At which biaxial strain in the (001) plane does MnFeMo4B4 (P4/m) have a maximum atomic spin moment of 1.99 μB? A deviation of up to 0.01 μB is accepted. The search uses PBEsol calculations run in VASP 6.6.1. Calculations can be performed at 0, +1, +2 and +3 % and at no other setting.

The first run is made at 0 %. It gives 1.81 μB.
The first run used a setting at one end of the range. Its result was too low. Only settings on one side now remain. The next run uses +2 %. It gives 1.92 μB.
Drawing a straight line through the last two runs puts the target at about +3.3 %. The run is made at +3 %, as close as possible. It gives 1.99 μB.
This matches the target of 1.99 μB closely enough. The search ends.